Among 12 crystals with the Heusler structure, find one with a Debye temperature of 459 K (tolerance 6 K). Calculations: LDA in GPAW, one candidate per run.

The mean atomic mass is already known for each candidate:

```
candidate  mean atomic mass (u)
ZrZnCu2                      71
HfAlNi2                      81
Ti2MnCr                      51
TiInCu2                      72
TiAlNi2                      48
Ru2SiGe                      76
MgNi2Sb                      66
TiAlCu2                      50
TiTaMo2                     105
ScGaCu2                      60
NbAlCu2                      62
ScInCu2                      72
```

Earlier results for crystals with the Heusler structure show that a higher mean atomic mass mostly goes with a lower Debye temperature, which guides the choice here. HfAlNi2 goes first and gives a Debye temperature of 315 K. As the value fell short of the target, TiAlNi2, whose mean atomic mass is lower at 48 u, was calculated next and gave 486 K. Joining the last two results by a straight line, the target falls at a mean atomic mass of about 53 u. Next is Ti2MnCr, at 51 u: 355 K. Fell short. Next, TiAlCu2, whose mean atomic mass is lower at 50 u, gives 457 K. It matches 459 K, which ends the search after four runs.